Setting the pressure to hit a target density for NbReTe2S2 (P-6m2)

To find the pressure that gives NbReTe2S2 (P-6m2) a density of 8.15 g/cm³ (within 0.03 g/cm³), I ran VASP with PBE+D3(BJ) at several settings. The calculations can only be done at 0, 1, 2, 3 and 4 GPa, so those are the values to pick from.

At 0 GPa, the result was 7.86 g/cm³. The value is too low. From physics, pressure raises the density. So the next run uses 2 GPa. The result is 8.17 g/cm³. This lies within the tolerance of the target. The search took two runs.